We want the share of Nb replaced by Hf at which the distance to the site's neighbours of Nb4AsP3 (C2) reaches 2.614 Å, within 0.002 Å. PBE calculations in GPAW 26.7.0 answer this. We can run the calculation only at 0, 6.25, 12.5 and 25 %.

The first run, at 12.5 %, gives 2.621 Å.
This is above the target. We do not yet know the direction, so a second run at 6.25 % follows. It yields 2.615 Å.
This is close enough. We end the search here.